Searching crystals of three elements for a target minimum direct gap

The goal is a minimum direct gap of 4.5 eV, within 0.2 eV, among 12 crystals of three elements. Each candidate is calculated in turn, using RPBE in SIESTA. The candidates and their known mean atomic masses are as follows.

```
candidate         structure  mean atomic mass (u)
SrSnO3               I4/mcm                  50.9
Cd2SeS                P-4m2                  84.0
Cd2TeS                  R3m                  96.1
HfSi3C4                 R3m                  38.8
SrHfO3     cubic perovskite                  62.8
Si3GeO8                  P3                  23.7
CdZnS2                P-4m2                  60.5
LiAlO2             P4_12_12                  16.5
Cd2HgS3              P6_3mc                  86.9
Be2HgS3              P6_3mc                  52.5
Ba2Cl2O                Cmmm                  72.3
AlIn3N4                  Cm                  53.4
```

Among crystals of three elements, a higher mean atomic mass has mostly gone with a smaller minimum direct gap in earlier results, and the search uses this as a guide.

Starting from CdZnS2, the calculated minimum direct gap is 1.5 eV.

The value lies below the target. Next is LiAlO2, whose mean atomic mass of 16.5 u is lower, and it gives 4.5 eV.

The search is therefore over: this crystal meets 4.5 eV.